Searching among crystals of space group I-4m2 that contain antimony for a target elastic constant C11

Calculations with PET-OMAD-S in UPET 0.3.1 are used to identify which of 10 crystals of space group I-4m2 that contain antimony has an elastic constant C11 of 70.43 GPa, to within 2.00 GPa. They are done one candidate at a time. The table below lists the mean nearest-neighbour distance of every candidate, taken from earlier calculations.

```
candidate	mean nearest-neighbour distance (Å)
Ga5SbN4	2.0576
Al5BiSb4	2.6762
In5BiSb4	2.8311
Ga5BiSb4	2.6572
AlIn2SbAs2	2.5972
Ga2BSbAs2	2.3400
Al2GaSb3	2.6567
Al2InSbN2	2.1028
Ga2InSb3	2.6831
GaIn4Sb5	2.7753
```

Earlier results for crystals of space group I-4m2 that contain antimony show that those with a larger mean nearest-neighbour distance mostly have a lower elastic constant C11. This guides the choice of the next candidate.

We begin with Ga5BiSb4, which gives 82.83 GPa. This is too high, so a crystal with a larger mean nearest-neighbour distance is chosen next: GaIn4Sb5, with a mean nearest-neighbour distance of 2.7753 Å. It gives 71.58 GPa. Since this is within the tolerance, this crystal is the one that was looked for.